**Search over biaxial strain in the (0001) plane for a chosen mean nearest-neighbour distance of WMoSe4 (P-6m2)**

I want the biaxial strain in the (0001) plane that brings the mean nearest-neighbour distance of WMoSe4 (P-6m2) to 2.5397 Å, within 0.0010 Å, and I find it through PBE+D3(BJ) calculations in GPAW. In this workflow I am limited to the settings -1.6, -0.8, 0, +0.8 and +1.6 %.

I start at -0.8 %, which gives 2.5249 Å.

So far the result has been too low. Stretching a crystal usually moves its atoms apart, which is why I chose +0.8 % for the next run. The result was 2.5348 Å.

The straight line through the last two results crosses the target at about +1.59 %. At the nearest setting, +1.6 %, I get 2.5400 Å.

The search is complete after three runs, as the result falls within the tolerance.